Which biaxial strain in the (0001) plane gives CdGeP2 (R3m) a mean nearest-neighbour distance of 2.353 Å, within 0.002 Å? Calculations with LDA in CP2K settle this. We pick the answer from -3, -1.5, 0, +1.5 and +3 %, because those are the only settings we can run.

We start at 0 % and get 2.340 Å.

The current value is too low. Physics tells us that stretching a crystal usually moves its atoms apart. On that basis we pick +1.5 % next and get 2.353 Å. With this result inside the tolerance, the search is complete.